Using PBE in the unnamed code, I searched for the biaxial strain in the (100) plane at which the density of Ta3S2 (Aem2) equals 10.7 g/cm³, within a tolerance of 0.1 g/cm³. The calculations can only be carried out at -3, -1.5, 0, +1.5 and +3 %, so the answer is limited to these settings.

A first run at 0 % gave a value of 10.9 g/cm³.

It is known that stretching a crystal usually lowers its density. As the value was too high, the next run used +1.5 %, and the result was 10.7 g/cm³. With this result the target is met within the tolerance, after two runs.